Dependence of the in-plane stress of ZrMoCN (P-3m1) on biaxial strain in the (0001) plane

For ZrMoCN (P-3m1), the biaxial strain in the (0001) plane is sought that gives an in-plane stress of -6.75 GPa, with a tolerance of 1.00 GPa. All runs use PBEsol in VASP. The protocol allows calculations at -3, -1.5, +1.5 and +3 % and at no intermediate or further settings.

At +3 % the first result is 8.94 GPa.

At this stage the result is too high, and more stretching needs more tensile stress. Setting -1.5 % is therefore run next. It gives -6.27 GPa. The value is within the tolerance, which ends the search after two runs.